### Target density of MgGeN2 (R3m) and the corresponding biaxial strain in the (0001) plane

For MgGeN2 (R3m), the biaxial strain in the (0001) plane that brings the density to 4.216 g/cm³ within 0.010 g/cm³ was sought through calculations with PBE in VASP. Calculations can be performed only at the following settings: -2, -1, 0, +1 and +2 %.

The first run, at +2 %, gave 4.080 g/cm³. Because stretching a crystal usually lowers its density, a value that is too low indicates on which side the next setting should lie. Accordingly, 0 % was tried, with a result of 4.215 g/cm³. The value agrees with the target of 4.216 g/cm³ within the tolerance, and the search was therefore stopped after two runs.